What pressure gives GeSnTeS (P4/mmm) the lattice parameter a we are after

At what pressure does the lattice parameter a of GeSnTeS (P4/mmm) reach 4.11 Å, to within 0.01 Å? Calculations with r2SCAN in GPAW answer the question. The choice is limited, as the calculations can be carried out only at 0, 2, 4 and 6 GPa.

A first calculation at 0 GPa comes out at 4.24 Å. At this point the value is too high. It is well established that pressure usually shortens the lattice parameters, so 4 GPa is the sensible next step. It gives 4.15 Å. On a straight line through the last two points, the target falls at about 5.8 GPa. The closest setting we can use is 6 GPa, and it yields 4.11 Å. The result is within the tolerance, so the search finishes after three runs.